Pressure as a control on the mean nearest-neighbour distance of HfN (rock salt)

We sought the pressure at which the mean nearest-neighbour distance of HfN (rock salt) reached 2.2390 Å to within 0.0006 Å, using PBEsol calculations in the unnamed code. The available runs covered 0, 1.5, 3 and 4.5 GPa and no other settings.

The first run, at 0 GPa, gave 2.2508 Å. So far the value had been too high. As pressure usually brings the atoms closer together, the search continued at 3 GPa, where the result was 2.2430 Å.

From a straight line through the last two points, the target lay at about 4.5 GPa. The run at 4.5 GPa, the nearest setting, gave 2.2393 Å. This met the target of 2.2390 Å within the tolerance after three runs in total.